### Biaxial strain in the (0001) plane as a control parameter for the density of states near the Fermi level of AgPtRu2 (P3m1)

This section describes a search for the biaxial strain in the (0001) plane that brings the density of states near the Fermi level of AgPtRu2 (P3m1) to 0.680 states/eV per atom, with a tolerance of 0.003 states/eV per atom. All runs use PBE in FLEUR MaX-R8.1. Relaxed structures from r2SCAN served as input for the calculations reported here. Runs are restricted to the settings -3, -1.5, 0, +1.5 and +3 %.

Starting at 0 %, the first result is 0.707 states/eV per atom.

Because a single run gives no indication of how the setting should be changed to lower the value, a second run is performed at -3 %. The result is 0.674 states/eV per atom.

Between -3 % and 0 %, where the target is known to lie, a run at -1.5 % is made and gives 0.687 states/eV per atom.

Neither -3 % nor -1.5 % gives a result within the tolerance, although the target of 0.680 states/eV per atom lies between their results and no setting exists between them. The nearest result is 0.674 states/eV per atom, obtained for -3 %. By straight-line interpolation, the target would be reached at about -2.3 %.